The aim is a minimum direct gap of 1.0 eV (within 0.1 eV) among 12 crystals that contain zinc. PBE calculations in Quantum ESPRESSO 7.5 treat one candidate at a time. Earlier calculations give the formation energy of each candidate, as listed below.

\begin{tabular}{lrr}
\hline
candidate & structure & formation energy (eV/atom) \\
\hline
Cs2Zn3SN2 & P6/mmm & -0.137 \\
ZnGeSn2O4 & Cm & -1.162 \\
Mg6ZnS7 & R-3m & -1.305 \\
Zn5TeSe2S2 & I-4m2 & -0.670 \\
Zn6Se5S & Cm & -0.713 \\
Ba2ZnMoO6 & Fm-3m & -2.332 \\
Zn6TeSe4S & P3m1 & -0.651 \\
Zn2CdO3 & I-4m2 & -1.249 \\
Zn4HgTeSe4 & Imm2 & -0.535 \\
MgZn6O7 & Cm & -1.583 \\
Zn4SeS3 & P3m1 & -0.777 \\
CaZnCdS3 & P3m1 & -1.056 \\
\hline
\end{tabular}

For crystals that contain zinc, earlier results show that a higher formation energy mostly goes with a smaller minimum direct gap. This trend guides the choice of the next candidate. Starting with Zn4HgTeSe4 yields 0.4 eV. A lower formation energy is needed, and CaZnCdS3 (-1.056 eV/atom) is calculated next, returning 1.5 eV. Linear estimation from the latest pair suggests a formation energy near -0.819 eV/atom, so Zn4SeS3 (-0.777 eV/atom) is next, yielding 1.5 eV. Since the value is too high, Zn6TeSe4S is tried next, having a higher formation energy of -0.651 eV/atom. It yields 0.3 eV. Since the value is too low, Zn6Se5S is tried next, having a lower formation energy of -0.713 eV/atom. It yields 1.3 eV. Next is Zn5TeSe2S2, whose formation energy of -0.670 eV/atom is higher. Its result is 1.0 eV. The result matches the target of 1.0 eV, so this crystal is the one sought.